Matching a desired minimum direct gap within a set of crystals that contain mercury

This section shows how to search a set of 9 crystals that contain mercury for a minimum direct gap of 0.6 eV, within 0.1 eV. The minimum direct gap of each candidate is calculated in turn with HSE06@PBE in GPAW. All structures had been relaxed beforehand, using r2SCAN.

To guide the search we use the mean atomic mass, which is known for each candidate and shown in the following table.

```
candidate,structure,mean atomic mass (u)
CdAg2HgAs2S6,P1,73
Ca2HgB2O6,R-3m,36
Mg4HgTe5,I-4,94
Zn2BeHg3Te6,Cm,126
MgZnCdHg3Te6,P1,131
Mg3HgSe2S2,Pmm2,62
MgHgS2,R3m,72
CaHgSO,P6_3mc,72
HgPbTeSe,P3m1,154
```

For crystals that contain mercury, earlier results suggest a simple rule: where the mean atomic mass is higher, the minimum direct gap is mostly smaller. We let this rule guide the search.

1. We begin with Zn2BeHg3Te6. Its minimum direct gap comes out as 0.9 eV.
2. Since the value is too high, the next candidate should have a higher mean atomic mass. We take MgZnCdHg3Te6 (131 u) and find 0.9 eV.
3. Because this is too high, the next run is for HgPbTeSe, a crystal with a higher mean atomic mass (154 u). It yields 0.6 eV.

This is the crystal we were looking for, and the search ends here after three runs.